The volume per atom of H5C9SClO (P-1) is to be brought to 11.08 Å³, within 0.01 Å³, by adjusting the strain along [100] under uniaxial stress. All runs use PET-MAD-S 1.6+D3(BJ) in UPET 0.3.1. Only the settings -3.6, -2.4, -1.2 and 0 % are accessible to the calculations.

The search begins at 0 %, which gives 11.14 Å³. At this stage the result is too high. It is known that stretching a crystal usually gives it more volume. The search therefore moves to -2.4 %, where the value is 11.01 Å³. A linear estimate from the last two results places the target near -1.1 %. At -1.2 %, the closest setting available, the value is 11.08 Å³. The value is sufficiently close to the target of 11.08 Å³, and the search is complete after three runs.